It was to be found at which strain along [001] under uniaxial stress the volume per atom of ZrO2 (Pca2_1) comes to 11.510 Å³, within 0.010 Å³. For this, calculations were run with PBE in VASP. The answer has to be looked for among -1.6, -0.8, 0, +0.8 and +1.6 %, since runs are possible at these settings only.

A first run was made at 0 % and gave 11.612 Å³.

It is known that stretching a crystal usually gives it more volume. With the current value too high, the search was therefore moved to -1.6 %, where 11.510 Å³ was found. With this result the target of 11.510 Å³ is reached within the tolerance, and the search was ended after two runs.